**A search through crystals that contain hafnium for a wanted formation energy**

In this section I try to find which of 10 crystals that contain hafnium has a formation energy of −1.59 eV/atom to within 0.10 eV/atom, calculating the formation energy of one candidate after another with PBEsol in the unnamed code.

Earlier calculations provide the volume per atom of all the candidates, and these values are collected in the following table.

```
candidate           volume per atom (Å³)
HfTaSi4 (P2_1/m)                   15.22
HfSiC2 (R3m)                       12.95
Hf3GeO8 (Cmmm)                     11.71
Zr2HfTiN4 (I-4m2)                  11.15
Ba2HfPbO6 (P4/mmm)                 14.96
ZrHf2MoPb2 (Immm)                  21.69
ZrHfTi2N4 (Pmm2)                   10.47
ZrHfCO (P3m1)                      12.12
Hf2Ti3VN6 (Cm)                      9.98
Hf6Ge7Sn (C2/m)                    18.56
```

Since earlier results for crystals that contain hafnium show that a larger volume per atom generally comes with a higher formation energy, this was used as a guide in the search. The first calculation was done for Ba2HfPbO6, and the result is −2.59 eV/atom. This is too low, so the next candidate should have a larger volume per atom: Hf6Ge7Sn, with a volume per atom of 18.56 Å³, which gives −0.36 eV/atom. According to a straight line through the last two results, a volume per atom of about 16.57 Å³ should meet the target. The closest of the remaining crystals is HfTaSi4, with 15.22 Å³, which gives −0.50 eV/atom. Over three runs, no crystal with the desired properties turned up. According to the guiding rule and the values computed along the way, the volume per atom of the wanted crystal ought to lie between 14.96 Å³ and 15.22 Å³, but none of the remaining candidates does. The nearest value we reached was Ba2HfPbO6's, at −2.59 eV/atom.